Among 14 crystals of space group R-3m, I searched for one whose maximum zone-centre phonon frequency without LO shift is 152.29 cm⁻¹ to within 20.00 cm⁻¹. Each candidate was calculated separately with PET-MAD-S 1.6 in UPET. The table below gives the mean nearest-neighbour distance of each candidate, taken from earlier calculations.

\begin{tabular}{lr}
\hline
candidate & mean nearest-neighbour distance (Å) \\
\hline
Li4AsF & 2.16 \\
Na4AsF & 2.52 \\
YSc4N5 & 2.27 \\
AgHF2 & 1.47 \\
TiSn3S8 & 2.51 \\
La2GaAu4Sb & 2.91 \\
Li4InAuSn2 & 2.78 \\
In2GeTe4 & 2.91 \\
Li4AgF5 & 2.06 \\
GaBiN2 & 2.27 \\
Zr5Al2C3 & 2.44 \\
K4AsF & 2.87 \\
Pb2TeSe & 3.15 \\
Zr3PtS8 & 2.49 \\
\hline
\end{tabular}

Among crystals of space group R-3m, earlier results indicate that a larger mean nearest-neighbour distance usually comes with a lower maximum zone-centre phonon frequency without LO shift. This tells me which candidate to try. I began with GaBiN2, whose maximum zone-centre phonon frequency without LO shift I calculated as 535.33 cm⁻¹. Since the value exceeds the target, I took K4AsF, whose mean nearest-neighbour distance is larger at 2.87 Å. The result was 348.89 cm⁻¹. The result is above the target. Next came Pb2TeSe, with a larger mean nearest-neighbour distance of 3.15 Å, which gave 119.75 cm⁻¹. To bring the value up, I picked La2GaAu4Sb, with a smaller mean nearest-neighbour distance (2.91 Å), and got 147.04 cm⁻¹. This crystal is the one I was looking for.